This section searches 9 crystals that contain arsenic for a band gap of 0.5 eV, with a tolerance of 0.1 eV. The band gap of each candidate is computed in turn with GPAW at the LDA level. All structures used here had previously been relaxed with PBE. Each candidate is listed below with its known mean atomic mass.

```
candidate      structure  mean atomic mass (u)
YAsO4           I4_1/amd                  38.0
Pb4AsTe2Br            Cm                 154.9
In4Sb2AsP          P-42m                 101.1
AlSb3As2P2          Pmm2                  75.5
TaNbAsP             Pmm2                  94.9
AlGa5AsN5             Cm                  43.4
Al2GaAs2P          I-4m2                  50.8
AlGa2In2As2P3         Cm                  63.9
Al4Sb2AsP             Cm                  57.2
```

The choice was guided by earlier results for crystals that contain arsenic, in which a higher mean atomic mass mostly comes with a smaller band gap.

For the first candidate, TaNbAsP, the result is 0.0 eV.

Because the result is too low, AlSb3As2P2 is calculated next, as its mean atomic mass of 75.5 u is lower. It gives 0.0 eV.

The value is under the target. Next is Al4Sb2AsP, whose mean atomic mass is lower, at 57.2 u. The result is 0.9 eV.

A straight line through the last two results puts the target at a mean atomic mass of about 65.3 u. Of the crystals left, AlGa2In2As2P3 comes nearest, at 63.9 u, and gives 0.5 eV.

Since the result agrees with 0.5 eV, this crystal is the one that was looked for.